A search of crystals of the Cu3Au type for a given maximum zone-centre phonon frequency without LO shift

Task: find which of 12 crystals of the Cu3Au type has a maximum zone-centre phonon frequency without LO shift of 163.8 cm⁻¹, within 4.0 cm⁻¹. Maximum zone-centre phonon frequency without LO shift is calculated one candidate at a time with PBEsol in VASP. Earlier calculations provide the following volumes per atom for the candidates.

```
candidate	volume per atom (Å³)
Au3Pd	16.340
BaIn3	29.609
CaIn3	24.919
NbCo3	11.500
SrIn3	27.071
ZnGa3	16.727
GaAu3	16.728
PdMo3	15.008
MgIn3	23.836
YPd3	16.700
Pt3Sn	16.069
TaMo3	16.203
```

Among crystals of the Cu3Au type, a larger volume per atom has mostly gone with a lower maximum zone-centre phonon frequency without LO shift in earlier results. The search uses this to choose candidates.

Candidate one, SrIn3, yields 142.5 cm⁻¹. The value is too low. MgIn3, whose volume per atom is smaller at 23.836 Å³, gives 164.7 cm⁻¹. The result lies within the tolerance, so the search stops at this crystal.